## Dependence of the maximum gap near the Fermi level of ZnSiO3 (R3m) on share of O replaced by N

We determine the share of O replaced by N at which the maximum gap near the Fermi level of ZnSiO3 (R3m) reaches 4.808 eV, within 0.100 eV, using PBE0 calculations in VASP 6.6.1. The crystal structures had been relaxed with HSE06 before these calculations. Calculations are available only at 0, 4.76, 8.33 and 16.67 %.

The calculation at 16.67 %, the starting point, gives 2.378 eV. Starting from an extreme setting, the first run fell short of the target. With one side of the range excluded, 4.76 % was chosen next and gave 3.590 eV. The change went the right way but fell short. Continuing to 0 % gives 4.769 eV. This value falls within the tolerance, and no further runs are needed.